For GaAl3N4 (P-43m), the pressure is sought at which the mean nearest-neighbour distance comes to 1.902 Å (within 0.002 Å). The runs use PBEsol in Quantum ESPRESSO 7.5. Only the settings 0, 4, 8, 12 and 16 GPa are available for runs.

The search starts at 16 GPa, which gives 1.859 Å.

The result so far is too low. As pressure usually brings the atoms closer together, the search moves to 12 GPa, which yields 1.869 Å.

Drawing a straight line through the last two results puts the target near −1.2 GPa. The run at 0 GPa, the nearest setting, gives 1.903 Å.

This matches the target of 1.902 Å within the tolerance, so the search ends after three runs.